### Tuning the density of GaAs (zinc blende) by biaxial strain in the (001) plane

Which biaxial strain in the (001) plane gives GaAs (zinc blende) a density of 5.350 g/cm³, within 0.010 g/cm³? Runs with PET-MAD-S 1.6+D3(BJ) in UPET settle it. The search is limited to 0, +1.5, +3 and +4.5 %, as runs at other settings are not possible.

The search starts at +3 %, with a result of 5.187 g/cm³. So far the result is too low. Because stretching a crystal usually lowers its density, the search moves to 0 %, which gives 5.350 g/cm³. That result is close enough to 5.350 g/cm³. The search stops after two runs.